# Looking through sheets that contain tin for a given minimum direct gap

The goal is a minimum direct gap of 1.14 eV, with a tolerance of 0.06 eV, among 8 sheets that contain tin. We work through them one by one with rev-vdW-DF2 calculations in VASP 6.6.1.

Each candidate's mean nearest-neighbour distance is already known from earlier calculations, and the table shows them.

| candidate | form | mean nearest-neighbour distance (Å) |
|---|---|---|
| SnBiSbS4 | parallel, S over Sb | 2.78 |
| MoSnO5 | single layer | 1.88 |
| ZrSn2S6 | 2 layers | 2.57 |
| SnSb2Te2S2 | 2 layers | 2.89 |
| Sn2SeS | 3 layers | 2.68 |
| Sn4SeS3 | 2 layers | 2.66 |
| MgSnO2 | single layer | 2.07 |
| Hf2SnS6 | single layer | 2.52 |

So for sheets that contain tin, the earlier results suggest a rule: when the mean nearest-neighbour distance is larger, the minimum direct gap is mostly smaller. We use that to pick candidates.

Let's begin with Sn4SeS3. Its minimum direct gap is 0.96 eV. We're under the target, so the next candidate should have a smaller mean nearest-neighbour distance. ZrSn2S6 has 2.57 Å, and it comes out at 1.17 eV. That meets the target of 1.14 eV within the tolerance, so this crystal is the answer. The search took two runs.